Finding the biaxial strain in the (001) plane that gives Rb2KInF6 (Fm-3m) the wanted mean nearest-neighbour distance

We want to find the biaxial strain in the (001) plane at which Rb2KInF6 (Fm-3m) has a mean nearest-neighbour distance of 2.350 Å, give or take 0.001 Å. To find it, we run PBEsol in GPAW. Runs exist for 0, +1.2, +2.4 and +3.6 %. Those are the only settings we can pick from.

We start at 0 % and get 2.346 Å.

The value so far is too low. We know that stretching a crystal usually moves its atoms apart, so the next setting should lie on the side that corrects this. That points to +1.2 %, which gives 2.350 Å. This result is within the tolerance, which ends the search.